The aim is to find the biaxial strain in the (001) plane at which the volume per atom of Si5GeN8 (Pm) reaches 10.230 Å³, within 0.020 Å³. This is determined by calculations with MACE-MPA-0+D3(BJ) in MACE. The admissible settings for a run are limited to -3.6, -2.4, -1.2 and 0 %.

At 0 %, the first run yields 10.726 Å³.

At this stage the result was too high. It is known that stretching a crystal usually gives it more volume. Accordingly, the search moved to −2.4 %, where the calculated value was 10.398 Å³.

A linear estimate from the last two runs places the target near −3.6 %. The closest available setting is −3.6 %, which gives 10.232 Å³.

This satisfies the tolerance. In total the search comprised three runs.